For GaIn3N4 (Pm), the goal is a bulk modulus of 162.1 GPa, with a tolerance of 2.0 GPa. The setting to vary is the share of In replaced by Al, and each run is a PET-MAD-S 1.6 calculation in UPET. The available runs cover 0, 33.3, 66.7 and 100 % and nothing in between.

We start at 0 % and obtain 148.9 GPa. The search began at one boundary of the settings, where the value proved too low. Moving to the only side left, it tries 33.3 % and finds 163.1 GPa. This result falls inside the tolerance, and the search stops here. To hit 162.1 GPa exactly, interpolation between the runs suggests a setting of about 31.0 %.